### Search among crystals of three elements for a given elastic constant C12

This search covers 11 crystals of three elements. It seeks an elastic constant C12 of 97.10 GPa (tolerance 7.00 GPa) and calculates it with CHGNet 0.3.0 in the chgnet package for one candidate at a time. Candidates and their volume per atom, known from earlier calculations:

| candidate | volume per atom (Å³) |
|---|---|
| VInO3 (R3c) | 11.88 |
| MgFe2O4 (spinel) | 11.15 |
| Sr3BiN (Pm-3m) | 28.99 |
| SrSnO3 (cubic perovskite) | 13.93 |
| CrMoO6 (P4/mmm) | 13.32 |
| HgCdSe2 (P-4m2) | 30.33 |
| ScInO3 (R3c) | 12.59 |
| WSiO4 (P-42_1m) | 10.10 |
| Mg2Cd3Se5 (I-4m2) | 29.00 |
| BaCd2P2 (P-3m1) | 26.36 |
| Mg5CoO6 (P3m1) | 12.30 |

The choice is guided by earlier results for crystals of three elements: where the volume per atom is larger, the elastic constant C12 is mostly lower.

The search starts with Sr3BiN, which gives 25.93 GPa.

Too low, so next is BaCd2P2, with its smaller volume per atom (26.36 Å³). It comes out at 31.79 GPa.

To bring the value up, SrSnO3 follows, whose volume per atom of 13.93 Å³ is smaller. Result: 97.88 GPa.

Target met: SrSnO3 gives 97.88 GPa, after three runs.